Candidates for a target Debye temperature among crystals of two elements

Target: a Debye temperature of 278.9 K, within 9.0 K, among 13 crystals of two elements. Each candidate is calculated separately with PET-OMAD-S in UPET 0.3.1. Candidates and their known mean atomic mass:

| candidate | structure | mean atomic mass (u) |
|---|---|---|
| TiSe | WC type | 63.42 |
| TaMo | Cmmm | 138.45 |
| AgBr | rock salt | 93.89 |
| Cu6Pt | C2/m | 82.34 |
| SiGe5 | I-4m2 | 65.21 |
| W3Ge4 | I4/mmm | 120.29 |
| Al3Cu | I4/mmm | 36.12 |
| Ta4B3 | R3m | 108.03 |
| AlNi | R-3m | 42.84 |
| V3Si | Pm-3n | 45.23 |
| GaAs | zinc blende | 72.32 |
| NiS | rock salt | 45.38 |
| SnS | rock salt | 75.38 |

Earlier results for crystals of two elements show that those with a higher mean atomic mass mostly have a lower Debye temperature. This guides the choice of candidates. The search begins with Ta4B3, for which the calculated Debye temperature is 325.9 K. Too high. Moving to a higher mean atomic mass, W3Ge4 (120.29 u) is calculated next and gives 418.1 K. The rule fails for W3Ge4, whose result is further from the target. The mean atomic mass is not all that counts. Since the result exceeds the target, the search turns to TaMo, whose mean atomic mass is higher, at 138.45 u. Its result is 276.0 K. This meets the target within the tolerance, and the search among the crystals ends here.